Calculations with PBEsol in Quantum ESPRESSO 7.5 were used to determine the strain along [110] under uniaxial stress at which SiC (zinc blende) attains a phonon-limited hole mobility at 300 K of 370.83 cm²/(V s), within 6.00 cm²/(V s). Mobilities combine HSE06 bands (VASP) with GGA electron–phonon couplings (Quantum ESPRESSO). Only the settings -2.4, -1.6, -0.8 and 0 % are accessible in the present set of runs.

Starting from 0 %, we obtain 168.65 cm²/(V s). -1.6 % was tried next, because the first run, made at the end of the range of settings, gave a value that was too low and left candidates on one side only. It gave 366.82 cm²/(V s). The result agrees with the target of 370.83 cm²/(V s) within the tolerance, so the search stopped here.